Which of 10 crystals of space group R3m has an effective electron mass of 0.35 mₑ, within 0.02 mₑ? The effective electron mass is calculated with PBE+D3(BJ) in VASP, one candidate at a time.

Earlier calculations give the following values of band gap for the candidates.

| candidate | band gap (eV) |
|---|---|
| Y3InSe3S3 | 1.4 |
| LiInPI | 0.6 |
| CaMgPBr | 1.9 |
| W3MoS8 | 0.9 |
| Hf2BrN2Cl | 2.0 |
| BeGeS3 | 0.7 |
| MoAsF | 1.1 |
| ZnSiN2 | 0.7 |
| SnPbSbP | 0.4 |
| LuAgNF | 0.6 |

To choose among the candidates, we use what earlier results show for crystals of space group R3m: a larger band gap mostly comes with a larger effective electron mass.

The search begins with CaMgPBr, whose effective electron mass is 0.50 mₑ.

The result is too high. We move to a crystal with a smaller band gap, MoAsF (1.1 eV), which gives 0.84 mₑ.

For MoAsF the value went the wrong way. This shows that band gap is only a rough guide, and the search continues. Since the value lies above the target, we take SnPbSbP, whose band gap is smaller at 0.4 eV. Its result is 0.36 mₑ.

That matches the target 0.35 mₑ within the tolerance, and the search ends after three runs.